We ask at which share of Lu replaced by Sc the maximum zone-centre vibration frequency of LuMg (CsCl type) reaches 231.9 cm⁻¹, within 2.0 cm⁻¹, and answer this with PET-OMAD-S calculations in UPET. No settings other than 0, 33.3, 66.7 and 100 % were considered in the runs.

A first calculation at 100 % gives a value of 257.6 cm⁻¹.

With the extreme setting already giving too high a value, the search can only proceed in one direction. The next run therefore uses 66.7 %, and the value it gives is 243.1 cm⁻¹.

A linear estimate from the last two results places the target near 41 %. We therefore run at 33.3 %, the closest available setting, and obtain 232.2 cm⁻¹.

The value falls within the tolerance, and the search stops here, having used three runs.